At which pressure does the lattice parameter c of Au3PtSn2Bi2 (P3m1) come to 11.372 Å, within 0.004 Å? Calculations with PBE in the unnamed code answer this. At present, the runs are limited to 0, 0.5, 1 and 2 GPa.

Starting at 0 GPa gives a value of 11.389 Å. It is known that pressure usually shortens the lattice parameters. With the current value too high, the next setting is 1 GPa, and it gives 11.352 Å. A linear estimate from the previous two runs gives about 0.46 GPa. Next comes 0.5 GPa, the nearest available setting, with 11.371 Å. This is within the tolerance, so the search ends here.